## The lattice parameter a of crystals of the CdI2 type that contain tellurium: a search for a given value

Calculations with PBEsol in VASP were made, one candidate at a time, to find which of 10 crystals of the CdI2 type that contain tellurium reached a lattice parameter a of 3.6920 Å, within 0.0200 Å.

Each candidate's mean atomic mass was available in advance and is shown in the table below.

```
candidate,mean atomic mass (u)
SnTe2,124.64
IrTe2,149.14
VTe2,102.05
AsTe2,110.04
NiTe2,104.63
HfTe2,144.56
TiTe2,101.02
ZrTe2,115.47
NbTe2,116.04
CoTe2,104.71
```

For crystals of the CdI2 type that contain tellurium, a higher mean atomic mass had mostly coincided with a larger lattice parameter a in earlier results, so candidates were selected with this in mind.

First, CoTe2 was calculated, with a result of 3.7305 Å.

This was too high, so a crystal with a lower mean atomic mass was tried next: TiTe2, with a mean atomic mass of 101.02 u. It gave 3.6959 Å.

This crystal met the target within the tolerance, which concluded the search after two runs.